# Finding the pressure that gives CdSe (wurtzite) a chosen volume per atom

We asked at which pressure the volume per atom of CdSe (wurtzite) reaches 25.2 Å³, to within 0.1 Å³, and answered this with LDA calculations in VASP. Only the settings 0, 2, 4 and 6 GPa are accessible in these calculations.

The search begins at 2 GPa, with a result of 26.5 Å³. At this point the value is too high. It is known that pressure lowers the volume per atom. Following this, we chose 6 GPa, which gives 25.1 Å³. This is within the tolerance of the target, and the search ends here.